## Density of states near the Fermi level among crystals of space group P4/mmm that contain oxygen

Which of 12 crystals of space group P4/mmm that contain oxygen has a density of states near the Fermi level of 0.246 states/eV per atom, within 0.010 states/eV per atom? Candidates are calculated one by one with PBE in the unnamed code. Earlier calculations supply volume per atom for all candidates, listed below.

| candidate | volume per atom (Å³) |
|---|---|
| LaCuMo2O6 | 12.416 |
| KScNb2O6 | 12.833 |
| NbRuPb2O6 | 13.176 |
| Fe2SnPbO6 | 11.483 |
| ZrTi2PbO6 | 11.946 |
| KLaNb2O6 | 13.343 |
| SrCaTa2O6 | 13.205 |
| Sr2TiRuO6 | 12.246 |
| K2OsMoO6 | 12.157 |
| Ba2HfNbO6 | 14.447 |
| Ba2VSbO6 | 13.805 |
| CuHgPb2O4 | 17.244 |

Among crystals of space group P4/mmm that contain oxygen, earlier results link a larger volume per atom to a lower density of states near the Fermi level in most cases. The search uses this to pick the next candidate. CuHgPb2O4 is run first and gives 0.106 states/eV per atom. This lies below the target. A crystal with a smaller volume per atom is tried next: Ba2VSbO6, at 13.805 Å³. The result is 0.274 states/eV per atom. Linear estimate: volume per atom near 14.378 Å³. Ba2HfNbO6, at 14.447 Å³, is nearest among those left and gives 0.252 states/eV per atom. This crystal is the one the search was looking for.